Aim of this series: pick out, from 11 selenium-doped crystals, a crystal with a change in volume per atom of 1.43 % within 0.30 %, calculating one candidate at a time with PBEsol in VASP.

For each candidate the distance to the site's neighbours had been calculated before. The table gives these values.

| candidate | crystal structure | defect | mean distance to neighbours (Å) |
|---|---|---|---|
| AlInSbAs | R3m | Se-doped, cell of 28 atoms | 2.7027 |
| AlGa5As2N4 | P3m1 | Se-doped, cell of 36 atoms | 2.4977 |
| CaH12I2O6 | P321 | Se-doped, cell of 42 atoms | 2.4040 |
| Si5GeN8 | Pm | Se-doped, cell of 28 atoms | 2.2950 |
| Zr3O | R-3c | Se-doped, cell of 32 atoms | 2.5199 |
| Al3AsP2 | P3m1 | Se-doped, cell of 24 atoms | 2.5232 |
| Ge3N4 | I-43d | Se-doped, cell of 28 atoms | 2.3378 |
| CuS | P6_3/mmc | Se-doped, cell of 36 atoms | 2.3276 |
| ZrHfCN | R3m | Se-doped, cell of 28 atoms | 2.5196 |
| NaI | rock salt | Se-doped, cell of 32 atoms | 3.0539 |
| Ga3SbAs2 | P3m1 | Se-doped, cell of 24 atoms | 2.5927 |

Guide for the choice: in earlier results for selenium-doped crystals, those with a larger distance to the site's neighbours mostly had a smaller change in volume per atom.

The first crystal calculated was Se-doped AlGa5As2N4, with a result of 4.54 %. Too high, so a crystal with a larger distance to the site's neighbours was taken next: Se-doped AlInSbAs (distance to the site's neighbours 2.7027 Å). It gave 0.96 %. Fitting a straight line to the last two results pointed to a distance to the site's neighbours of about 2.6758 Å. Next was Se-doped Ga3SbAs2, with 2.5927 Å, the nearest available. Result: 1.61 %. Its result lay within the tolerance, so this was the crystal looked for. The search ended after three runs.